The question for Ca2SiO4 (I4/mmm) is at which pressure its lattice parameter a reaches 3.514 Å, within 0.005 Å. I am answering it with PBEsol calculations in VASP. My runs are restricted to 0, 4, 8 and 16 GPa.

At 0 GPa I get 3.569 Å. The value so far was too high. Since pressure usually shortens the lattice parameters, I moved to 4 GPa, on the side this points to, and obtained 3.540 Å. Drawing a straight line through the last two results, I estimate the target at roughly 7.6 GPa. I ran the closest available setting, 8 GPa, and got 3.514 Å. That is close enough to the target of 3.514 Å, and the search ends here.